For TiTaCo9W (P3m1), I want to know at which strain along [0001] under uniaxial stress the volume per atom equals 11.309 Å³ to within 0.020 Å³. I run VASP with r2SCAN at a series of settings to find out. Runs are possible only at -2.4, -1.2, 0, +1.2 and +2.4 %, so the answer has to come from these settings.

At +2.4 % I get 11.516 Å³. The value so far was too high. Since stretching a crystal usually gives it more volume, I moved to 0 %, on the side this points to, and obtained 11.350 Å³. The change was in the right direction but too small. At -1.2 %, further along, the result is 11.272 Å³. The results for -1.2 % and 0 %, two neighbouring settings, bracket the target of 11.309 Å³, but both are outside the tolerance, so the search ends without a match. My closest result is 11.272 Å³, for -1.2 %. A straight line between the two results meets the target at about -0.6 %.